### Search across crystals of space group P3m1 for a given maximum zone-centre phonon frequency without LO shift

This workflow searches 15 crystals of space group P3m1 for a maximum zone-centre phonon frequency without LO shift of 309.2 cm⁻¹, accepting results within 20.0 cm⁻¹. Each candidate is calculated in turn with PET-MAD-S 1.6 in UPET 0.3.1. Earlier calculations give the following values of volume per atom for the candidates.

```
candidate   volume per atom (Å³)
AlGa2SbN2                   16.1
Si5Ge6C                     19.7
MgCdHgTe3                   34.8
MgSiN2                      10.8
HfWSi                       17.7
Al2Ga3BiN6                  12.3
TaW3CN3                     10.4
Zn4Te2SeS                   24.8
YAlIn2N4                    14.9
AlAuSe2                     25.4
AlB2AsP2                    15.1
Cu6SeS5                     17.3
MgZn2CdS4                   21.8
AlGa2InSb4                  30.5
HgPbSe2                     34.6
```

Among crystals of space group P3m1, a larger volume per atom has mostly gone with a lower maximum zone-centre phonon frequency without LO shift in earlier results. The search uses this to decide which candidate to try.

For the first candidate, HgPbSe2, the result is 167.0 cm⁻¹. The last result is short of the target, so the search moves to AlGa2InSb4, which has a smaller volume per atom (30.5 Å³). It returns 315.6 cm⁻¹. With this result inside the tolerance, the crystal sought has been found.